Here's the question: at which biaxial strain in the (111) plane does the volume per atom of Ge (diamond) reach 23.41 Å³, to within 0.07 Å³? We answer it with PBEsol calculations in Quantum ESPRESSO. Our options for the calculation are 0, +1, +2 and +3 %. Any answer has to be one of these.

At 0 %, the first calculation comes out at 22.83 Å³.

We are too low at this point. The physics helps here: stretching a crystal usually gives it more volume. So we move to +1 %, and that gives 23.19 Å³.

If the change were linear, the target would be at about +1.6 %. Nearest to that is +2 %, and the run there gives 23.56 Å³.

Between +1 % and +2 % the result crosses 23.41 Å³, but those are neighbouring settings and neither lands within the tolerance. We stop here. The best we have is +2 %, giving 23.56 Å³, and a linear estimate puts the crossing at about +1.6 %.